# Choosing a crystal with a set density of states near the Fermi level from a group of crystals of space group Imm2 that contain oxygen

I wanted to find out which of 9 crystals of space group Imm2 that contain oxygen had a density of states near the Fermi level of 0.280 states/eV per atom, within 0.010 states/eV per atom. The candidates were calculated one at a time with PBEsol in GPAW 26.7.0. For each candidate, the mean nearest-neighbour distance was known from earlier calculations. The values were as follows.

```
candidate  mean nearest-neighbour distance (Å)
SrCaRu2O6                                 2.05
KAlRu2O6                                  1.92
KLaRu2O6                                  2.06
SrCaTa2O6                                 2.11
Ti3SiO4                                   2.08
SrZrFe2O6                                 1.99
Ti3GeO4                                   2.08
Ti3SnO4                                   2.10
SrCaNb2O6                                 2.10
```

Since earlier results for crystals of space group Imm2 that contain oxygen mostly paired a larger mean nearest-neighbour distance with a lower density of states near the Fermi level, this was used to decide which candidate to try. The first calculation was for SrCaRu2O6, and the result was 0.558 states/eV per atom. The value was too high. The next candidate therefore had a larger mean nearest-neighbour distance: Ti3SnO4, with 2.10 Å, which gave 0.454 states/eV per atom. Since the result was above the target, I moved to a larger mean nearest-neighbour distance and took SrCaTa2O6 (2.11 Å). This gave 0.274 states/eV per atom. The result was within the tolerance, so this crystal was the one looked for.